The density of crystals of space group P-6m2 that contain nitrogen: a search for a set value

Which of 13 crystals of space group P-6m2 that contain nitrogen has a density of 11.808 g/cm³, within 0.300 g/cm³? We calculate the density for one candidate at a time, with PBEsol in GPAW. For each candidate we already know the mean atomic mass:

| candidate | mean atomic mass (u) |
|---|---|
| VW2N3 | 76.8 |
| HfVN2 | 64.4 |
| TiMo2N3 | 47.0 |
| HfMo5N6 | 61.9 |
| HfNb5N6 | 60.6 |
| WMoN2 | 77.0 |
| Na6AsN | 28.4 |
| ScHf4AlN2 | 101.7 |
| VCr2N3 | 32.8 |
| VMo2N3 | 47.5 |
| ZrRuN2 | 55.1 |
| Zr3HfN4 | 63.5 |
| MgGeN2 | 31.2 |

For crystals of space group P-6m2 that contain nitrogen, earlier results link mean atomic mass and density. Where the mean atomic mass is higher, the density is mostly higher too. This helps us pick candidates.

We begin with ZrRuN2 and obtain 8.520 g/cm³. This is too low. So we pick a crystal with a higher mean atomic mass: VW2N3, with 76.8 u. It gives 13.329 g/cm³. The straight line through the last two results reaches the target at a mean atomic mass of about 69.9 u, and HfVN2 (64.4 u) is closest among those left. It gives 10.718 g/cm³. The search ends here without a match. From the results so far and the rule behind the search, the wanted crystal should have a mean atomic mass between 64.4 u and 76.8 u. No untried candidate falls in that range. The closest result was that of HfVN2, at 10.718 g/cm³.